# Screening crystals with the antifluorite structure for a set effective electron mass

Among 10 crystals with the antifluorite structure, we are looking for one whose effective electron mass is 0.53 mₑ, to within 0.01 mₑ. Each candidate is calculated in turn with PBE in Quantum ESPRESSO.

From earlier calculations, we already know the minimum direct gap of each candidate. The table below lists these values.

```
candidate  minimum direct gap (eV)
Li2S                           4.2
Li2Te                          3.2
K2Te                           2.2
Rb2S                           2.3
Na2Se                          2.0
Li2O                           5.2
Li2Se                          3.4
K2Se                           2.2
Rb2Se                          2.1
Rb2Te                          2.1
```

For crystals with the antifluorite structure, earlier results point to a simple trend: the minimum direct gap and the effective electron mass tend to rise together, so a larger minimum direct gap mostly means a larger effective electron mass. That trend guides our choice.

The first candidate is Rb2S, and its effective electron mass comes out at 0.34 mₑ. That is too low, so next we take a crystal with a larger minimum direct gap: Li2O, whose minimum direct gap is 5.2 eV. It gives 0.52 mₑ. That makes this crystal the one we wanted, and the search is done.